The strain along [001] under uniaxial stress required for GaCo (CsCl type) to have a Fermi velocity of 2.989 ×10⁵ m/s, within a tolerance of 0.020 ×10⁵ m/s, is found through a series of r2SCAN calculations in the unnamed plane-wave code. Calculations are available only at the settings 0, +1.2, +2.4 and +3.6 %.

Starting at 0 %, the calculation returns 2.642 ×10⁵ m/s. The value from the first run, made at the end of the available range, is too low. The search accordingly moves to the settings that remain on one side, beginning with +2.4 %, which gives 2.847 ×10⁵ m/s. Following a straight line through the two latest results leads to about +4.1 %. The nearest setting, +3.6 %, produces 3.001 ×10⁵ m/s. This satisfies the tolerance, which concludes the search.

All runs described above appear in the table below, in the order of their execution.

```
strain (%)  mean Fermi velocity (×10⁵ m/s)
0                                    2.642
2.4                                  2.847
3.6                                  3.001
```